For MoP (WC type), the pressure is varied until the Fermi velocity is within 0.020 ×10⁵ m/s of 6.514 ×10⁵ m/s. The runs use LDA in Quantum ESPRESSO 7.5. No runs can be made at settings other than 0, 2.5, 5 and 10 GPa.

The search begins at 0 GPa, which gives 6.404 ×10⁵ m/s. Starting from an extreme setting gave a value that is too low. That leaves settings on one side only, and the next run, with 2.5 GPa, gives 6.512 ×10⁵ m/s. This meets the target within the tolerance. The search ends after two runs.